For SiC (P6_3mc), we look for the pressure at which the electronic permittivity comes to 7.10, allowing 0.01 either way. We use AM05 in VASP for each calculation. Before these calculations, the crystal structures had been relaxed with a different method, PBEsol. One practical point before we go on: calculations can be done only at 0, 3, 6 and 9 GPa.

At 3 GPa, the first calculation gives 7.16. The result is too high, but a single run does not show which way to move. A second run at 0 GPa gives 7.19. With a straight line through the two latest results, we expect the target near 9.0 GPa. The nearest setting we have is 9 GPa, and there we get 7.10. This falls within the tolerance, so the search is finished.